At which biaxial strain in the (001) plane does the minimum direct gap of WMo3O12 (Pm) reach 2.387 eV, within 0.009 eV? Calculations with rVV10 in VASP can answer this. Runs were possible at a fixed set of settings only. These were 0, +0.5, +1 and +1.5 %.

At 0 %, the calculation gives 2.321 eV.

A value that is too low at an end of the range leaves just one direction to go. So the search moves to +1 %. This run gives 2.449 eV.

Draw a straight line through the last two points. It reaches the target near +0.52 %. At +0.5 %, the nearest option, the result is 2.388 eV.

The target is reached, and the search ends after three runs.